At which biaxial strain in the (001) plane does the mean nearest-neighbour distance of PbTiO3 (P4mm) come to 2.0123 Å, within 0.0008 Å? The search answers this with PBEsol calculations in GPAW. Calculations are available only at 0, +0.5, +1 and +1.5 %.

At +0.5 %, the first run gives 2.0018 Å.

A result that is too low calls for a change of setting. The change is chosen because stretching a crystal usually moves its atoms apart. +1.5 % is taken next. It yields 2.0122 Å. This value is close enough to the target. The search is complete.